# Candidates among crystals that contain lead for a required formation energy

To find which of 13 crystals that contain lead has a formation energy of −2.19 eV/atom within 0.09 eV/atom, calculations with PBE in Quantum ESPRESSO were carried out candidate by candidate. The following table gives the volume per atom of the candidates, taken from earlier calculations.

```
candidate,volume per atom (Å³)
NbRuPb2O6 (I4/m),13.043
ZnPbTe2 (P3m1),37.418
SrTi2PbO6 (Cmcm),12.344
Si14GePb (P-42m),21.634
CdSn2Pb3S6 (Pm),25.567
GePbSeS (P4/mmm),25.471
SrTiSnPbO6 (R3m),13.178
ZrTiPb2O6 (Amm2),14.200
BaRu2PbO6 (P4/mmm),12.962
MgMoPb2O6 (I4/m),12.924
Na2Pb6BiSbO12 (R-3),16.253
HfPbO3 (P4mm),14.640
HfAl2PbO6 (P4/mmm),10.445
```

In the search, use was made of the tendency, seen in earlier results for crystals that contain lead, of a larger volume per atom to go mostly with a higher formation energy.

For ZnPbTe2, the first candidate, the calculation gave −0.31 eV/atom.

A crystal with a smaller volume per atom was needed after this high value, and Si14GePb, at 21.634 Å³, was calculated, giving 0.09 eV/atom.

Contrary to expectation, the result for Si14GePb lies further from the target, so the volume per atom alone is not decisive. Further candidates were then calculated. As the value exceeded the target, HfAl2PbO6, whose volume per atom is smaller at 10.445 Å³, was calculated next and gave −2.46 eV/atom.

According to a linear estimate, a volume per atom of about 11.630 Å³ is required. The nearest candidate left is SrTi2PbO6, at 12.344 Å³, which gave −2.72 eV/atom.

The result for SrTi2PbO6 moved away from the target, contrary to the rule of thumb, so the volume per atom does not alone determine the outcome. The search was continued. A crystal with a larger volume per atom was needed after this low value, and Na2Pb6BiSbO12, at 16.253 Å³, was calculated, giving −1.15 eV/atom.

A straight line through the last two results places the target at a volume per atom of about 13.664 Å³. Of the remaining candidates, SrTiSnPbO6 comes nearest (13.178 Å³), and it gave −2.23 eV/atom.

This crystal was therefore identified as the one sought, after six runs.